I want to know at which pressure the volume per atom of TiSiO4 (F-43m) comes to 20.72 Å³, within 0.05 Å³. To find out, I run BLYP calculations in SIESTA 5.4.2. For this question, I am limited to 0, 2, 4 and 6 GPa.

My first run is at 0 GPa. The result is 21.46 Å³. My result is too high at this point. Since pressure lowers the volume per atom, the next setting should be 2 GPa. It gives 21.07 Å³. Fitting a straight line through the two latest runs, I estimate 3.8 GPa. At 4 GPa, the closest setting available, the value is 20.72 Å³. That meets the tolerance, and the search is complete.